### Finding the biaxial strain in the (0001) plane that gives LiF (wurtzite) its target in-plane stress

Task for LiF (wurtzite): tune the biaxial strain in the (0001) plane until the in-plane stress hits 0.610 GPa, within 0.200 GPa. All runs use PET-OMAD-S in UPET. We can run the calculations only at -2, -1, +1 and +2 %.

At −2 % the calculation returns −2.151 GPa. So far the value is too low, and more stretching needs more tensile stress. This points to +1 % as the next setting. It gives 0.685 GPa. The value is close enough to 0.610 GPa, so the search closes after two runs. We interpolate between runs and find that exactly 0.610 GPa corresponds to about +0.92 %.